Searching crystals of space group Cmmm that contain oxygen for a chosen transverse speed of sound

Which of 9 crystals of space group Cmmm that contain oxygen gives a transverse speed of sound of 3.15 km/s? We accept results within 0.04 km/s. Calculations use PBEsol in the unnamed code, one candidate at a time.

Earlier calculations give the volume per atom of each candidate. The table below lists them.

| candidate | volume per atom (Å³) |
|---|---|
| MoSnO4 | 11.81 |
| NbRuO4 | 11.03 |
| IrWO4 | 10.91 |
| SiSn2PbO8 | 11.40 |
| YWO4 | 12.84 |
| Sr3Zr2TiO9 | 13.35 |
| TiSiO4 | 9.10 |
| GeSnO4 | 10.78 |
| Hf2SiGeO8 | 10.56 |

Among crystals of space group Cmmm that contain oxygen, a larger volume per atom mostly goes with a lower transverse speed of sound. This comes from earlier results. It helps us pick the next candidate.

We start with NbRuO4. The result is 3.50 km/s.

Above target. The next choice is SiSn2PbO8, with a larger volume per atom of 11.40 Å³. Its result is 3.52 km/s.

The result for SiSn2PbO8 does not follow the trend. The volume per atom is not the only thing that counts. Since the value is too high, we look for a larger volume per atom. MoSnO4 has 11.81 Å³. It gives 3.67 km/s.

With MoSnO4, the value moved away from the target. This shows that the volume per atom is only a rough guide. Since the value is too high, we look for a larger volume per atom. YWO4 has 12.84 Å³. It gives 3.14 km/s.

This crystal matches the target within the tolerance. The search is done.